**Finding a crystal with a chosen elastic constant C44 among crystals with the cubic perovskite structure**

There are 8 crystals with the cubic perovskite structure to choose from. The target is an elastic constant C44 of 95.4 GPa, with a tolerance of 4.0 GPa. The candidates are calculated one after another with revTPSS in VASP.

The table below lists the mean nearest-neighbour distance of each candidate. These values come from earlier calculations.

| candidate | mean nearest-neighbour distance (Å) |
|---|---|
| HfPbO3 | 2.234 |
| CaTiO3 | 2.100 |
| PbTiO3 | 2.139 |
| CsCaBr3 | 3.104 |
| CsPbBr3 | 3.224 |
| SrTiO3 | 2.128 |
| BaTiO3 | 2.174 |
| PbZrO3 | 2.256 |

Among crystals with the cubic perovskite structure, a larger mean nearest-neighbour distance mostly goes with a lower elastic constant C44. This is known from earlier results. It helps us choose the next candidate. I started with CsCaBr3. The calculation gives 8.2 GPa. This result is too low. So the next candidate should have a smaller mean nearest-neighbour distance. I chose HfPbO3, with a mean nearest-neighbour distance of 2.234 Å. It gives 72.3 GPa. The last result is below the target. So I looked for a smaller mean nearest-neighbour distance. CaTiO3 has a mean nearest-neighbour distance of 2.100 Å and gives 97.8 GPa. The target of 95.4 GPa is met within the tolerance. The search over crystals took three runs.